Calculations with PBE in VASP 6.6.1 determine at which pressure the lattice parameter a of ReWO6 (P4/mmm) reaches 3.7673 Å within 0.0030 Å. Computations were restricted to 0, 3, 6, 9 and 12 GPa.

The first run, at 0 GPa, gives 3.8135 Å. 6 GPa is chosen next because the value is too high and pressure usually shortens the lattice parameters. It gives 3.7831 Å. From a straight line through the last two results, the target lies at about 9.1 GPa. We run at 9 GPa, the nearest setting available, and obtain 3.7691 Å. The result matches the target of 3.7673 Å within tolerance, and no further runs are needed.